Calculations with MACE-MPA-0 in MACE 0.3.16 were used to find the biaxial strain in the (010) plane that brings the density of Mn4AlGaB4 (Cmmm) to 6.422 g/cm³ within 0.020 g/cm³. The computed settings are restricted to -1, 0, +1 and +2 %.

The initial calculation at -1 % yields 6.591 g/cm³. The value obtained so far is too high, and stretching a crystal usually lowers its density. The search therefore moved to +1 %, where the result is 6.455 g/cm³. The value approached the target but did not reach it. The next run, at +2 %, yields 6.380 g/cm³. The search ends without a setting within the tolerance. The target of 6.422 g/cm³ falls between the results at +1 % and +2 %, which are neighbours. Of these, +1 % comes closest with 6.455 g/cm³. A linear estimate puts the target at about +1.4 %.